### Screening crystals that contain titanium for one particular density

Here are 12 crystals that contain titanium. We want one whose density comes to 9.65 g/cm³, within 0.30 g/cm³. Candidates are calculated one after another with PBE in Quantum ESPRESSO 7.5. We already know the mean atomic mass of all candidates. Here it is:

```
candidate    structure  mean atomic mass (u)
Zr2Ti3N5          C2/m                  39.6
HfTi4Ta5Si6       Amm2                  90.2
TiMoC2            P3m1                  42.0
Sr2TiSnO6         Pmm2                  43.8
TiSiN2O             Cm                  24.0
Ti3Se2O4            C2                  40.6
Sr2TiRuO6       P4/mmm                  42.0
ZrTiN2           P-3m1                  41.8
HfTiPb2O6         Amm2                  73.7
Ti3CN2            Immm                  30.6
Ba4Ti5PbO15     P4/mmm                  49.4
TiWC2             R-3m                  63.9
```

Past calculations on crystals that contain titanium point to a trend. A higher mean atomic mass mostly comes with a higher density. This guides the choice of candidates.

The first calculation is for ZrTiN2. It yields 6.16 g/cm³.

That is too low, so the next candidate should have a higher mean atomic mass. The choice is HfTiPb2O6, whose mean atomic mass is 73.7 u. It gives 8.73 g/cm³.

A linear estimate from the last two results points to a mean atomic mass near 85.1 u. The closest remaining candidate is HfTi4Ta5Si6, with 90.2 u. Its result is 9.49 g/cm³.

That makes this crystal the answer. It took three runs to find it.